Using PBEsol in GPAW 26.7.0, we calculate the net spin moment per atom of one candidate after another from 11 crystals that contain iron until one comes within 0.06 μB of 2.08 μB. The following table shows the density of states near the Fermi level of the candidates, as found in earlier calculations.

```
candidate	structure	DOS within 0.2 eV of the Fermi level (states/eV per atom)
Fe6CoGe	P4/mmm	0.808
MnFeNi5Pt	P4/mmm	0.803
Fe2Ni	Cmcm	0.913
FeCo2	C2/m	0.946
MnFeNi6	Pmm2	1.033
Ba2VFeO6	Pmm2	0.281
Fe3Ni	R-3m	1.015
FeNi	Pmm2	0.867
Fe3Cu5	P4mm	0.680
Zn2Fe3Au	P-3m1	0.635
FeCo2NiB4	Amm2	0.374
```

Since earlier results for crystals that contain iron show the net spin moment per atom mostly to be larger when the density of states near the Fermi level is higher, the candidates are chosen with this in mind. Starting with Fe2Ni, we obtain a net spin moment per atom of 1.80 μB. Since the value falls short of the target, the next candidate should have a higher density of states near the Fermi level. This is Fe3Ni, at 1.015 states/eV per atom, which yields 2.04 μB. This crystal is therefore the one we were looking for, and no further candidates need checking.